Search over strain along [1-100] under uniaxial stress for a target minimum direct gap in AlInO3 (R3c)

This section determines the strain along [1-100] under uniaxial stress at which AlInO3 (R3c) has a minimum direct gap of 2.464 eV, within 0.005 eV, using PBEsol in GPAW. Calculations can only be run at -1, 0, +1 and +2 %.

With the first setting, 0 %, the value is 2.450 eV. Too low so far. A single run cannot show the direction, so the next run is at +1 %, which gives 2.408 eV. Turning the other way, to -1 %, yields 2.464 eV. That is close enough to 2.464 eV, so the search stops after three runs.

For reference, the complete set of runs is tabulated here in chronological order.

```
strain (%)  minimum direct gap (eV)
0                             2.450
1                             2.408
-1                            2.464
```